The question is which of 11 crystals of three elements reaches a volume per atom of 17.9 Å³ within 0.5 Å³. Calculations with vdW-DF-cx in SIESTA 5.4.2 address one candidate at a time. Candidates and their known mean atomic mass:

| candidate | structure | mean atomic mass (u) |
|---|---|---|
| Hf2SnS6 | C2/m | 74 |
| TlAg2Se2 | I4/mmm | 116 |
| LaCuO2 | R-3m | 59 |
| GeSnSe2 | Cm | 87 |
| HfTiO4 | I4_1md | 48 |
| Co2MoB4 | Immm | 37 |
| Y3TlC | Pm-3m | 97 |
| ZnAl2S4 | spinel | 35 |
| WSeS | P-6m2 | 98 |
| ScInO3 | C2/m | 42 |
| Ca3SbN | Pm-3m | 51 |

Among crystals of three elements, a higher mean atomic mass mostly goes with a larger volume per atom, according to earlier results. The search uses this.

First candidate: Hf2SnS6. Its volume per atom is 22.0 Å³. A candidate with a lower mean atomic mass should bring the value down. The next one is Ca3SbN, whose mean atomic mass is 51 u, and it gives 22.4 Å³. The result for Ca3SbN moved away from the target, against the rule of thumb. Mean atomic mass is not all that counts. The search continues. A candidate with a lower mean atomic mass should bring the value down. The next one is ZnAl2S4, whose mean atomic mass is 35 u, and it gives 18.2 Å³. This crystal satisfies the search for 17.9 Å³. Total: three runs.